### Selecting from crystals that contain oxygen by Young's modulus

Among 15 crystals that contain oxygen, we look for a Young's modulus of 235.8 GPa, allowing a tolerance of 8.0 GPa. The Young's modulus is computed with MACE-MPA-0+D3(BJ) in MACE 0.3.16, one candidate at a time. For each candidate, the formation energy from earlier calculations is given in the table below.

<table>
<tr><th>candidate</th><th>formation energy (eV/atom)</th></tr>
<tr><td>MgZn3Cd2O6 (Cm)</td><td>−1.63</td></tr>
<tr><td>Ba3Ti2SnO9 (Amm2)</td><td>−3.03</td></tr>
<tr><td>YAl2InO6 (Cm)</td><td>−2.96</td></tr>
<tr><td>KLaSn2O6 (P4/mmm)</td><td>−2.39</td></tr>
<tr><td>SrSc2TiO6 (Imm2)</td><td>−3.42</td></tr>
<tr><td>Zr3HfO8 (R-3m)</td><td>−3.58</td></tr>
<tr><td>HfIn2SiO7 (Cm)</td><td>−2.58</td></tr>
<tr><td>SnSiO4 (I-4)</td><td>−2.23</td></tr>
<tr><td>Cs3AgO (P6_3/mmc)</td><td>−0.68</td></tr>
<tr><td>Y2Cu2SeSO2 (Imma)</td><td>−2.09</td></tr>
<tr><td>AlInO3 (R-3c)</td><td>−2.45</td></tr>
<tr><td>MgZn2GaInO6 (Pm)</td><td>−1.93</td></tr>
<tr><td>MgZnGe2O6 (R3)</td><td>−2.09</td></tr>
<tr><td>HfTiSn2O8 (Imm2)</td><td>−2.67</td></tr>
<tr><td>LaAlAu2O4 (C2/m)</td><td>−2.02</td></tr>
</table>

The choice of the next candidate follows a tendency seen in earlier results for crystals that contain oxygen, where a higher formation energy mostly goes with a lower Young's modulus.

The first candidate is MgZnGe2O6, with a Young's modulus of 205.9 GPa.

The value falls short of the target, so we turn to a lower formation energy and calculate KLaSn2O6 (−2.39 eV/atom), which yields 217.8 GPa.

From the last two results, a linear estimate suggests a formation energy of about −2.84 eV/atom. We therefore calculate YAl2InO6, whose formation energy of −2.96 eV/atom is the closest left, and obtain 157.8 GPa.

Against the expected trend, YAl2InO6 moves the result away from the target, which shows that the formation energy is not all that counts. We continue the search. With the result below the target, we continue with Zr3HfO8, whose formation energy is lower at −3.58 eV/atom. It gives 242.7 GPa.

This crystal matches the target of 235.8 GPa within the tolerance and is the one that was looked for.